Using the unnamed code with rVV10, we vary the share of Se replaced by Bi for ZrTiSe4 (P2/m) until its distance to the site's neighbours comes to 3.035 Å, within 0.007 Å. Runs are possible only at 0, 6.25, 12.5 and 25 %, so the answer is limited to these settings.

A first run at 25 % yields 3.058 Å. Run one was made at the edge of the available settings. Its value was too high, which leaves settings on one side only. Setting 6.25 % comes next and gives 3.019 Å. A linear estimate from the last two runs puts the target near 13.9 %. We run at 12.5 %, the closest available setting, and obtain 3.021 Å. The search ends without a match. Settings 12.5 % and 25 % are neighbours, and their results enclose 3.035 Å, yet both fall outside the tolerance. Closest is 12.5 % at 3.021 Å. Linear interpolation puts the target near 17.2 %.